I looked for a crystal among 12 crystals with the rock-salt structure with a minimum direct gap of 5.1 eV, give or take 0.1 eV. Each candidate was calculated in turn with PBE+D4 in CP2K 2026.2.

The table below lists the mean atomic mass of each candidate, which was already known.

```json
[
  {"candidate": "LiCl", "mean atomic mass (u)": 21.20},
  {"candidate": "RbCl", "mean atomic mass (u)": 60.46},
  {"candidate": "AgI", "mean atomic mass (u)": 117.39},
  {"candidate": "AgBr", "mean atomic mass (u)": 93.89},
  {"candidate": "RbI", "mean atomic mass (u)": 106.18},
  {"candidate": "RbBr", "mean atomic mass (u)": 82.69},
  {"candidate": "MgTe", "mean atomic mass (u)": 75.95},
  {"candidate": "KF", "mean atomic mass (u)": 29.05},
  {"candidate": "MgSe", "mean atomic mass (u)": 51.64},
  {"candidate": "SrO", "mean atomic mass (u)": 51.81},
  {"candidate": "KCl", "mean atomic mass (u)": 37.27},
  {"candidate": "AlN", "mean atomic mass (u)": 20.49}
]
```

In earlier results for crystals with the rock-salt structure, the minimum direct gap is mostly smaller when the mean atomic mass is higher. This trend guides the choice.

First candidate: AlN, with 5.8 eV.

Since the result is above the target, I picked KCl, with a higher mean atomic mass of 37.27 u. Its result is 5.1 eV.

That is close enough to 5.1 eV, so the search ends with this crystal.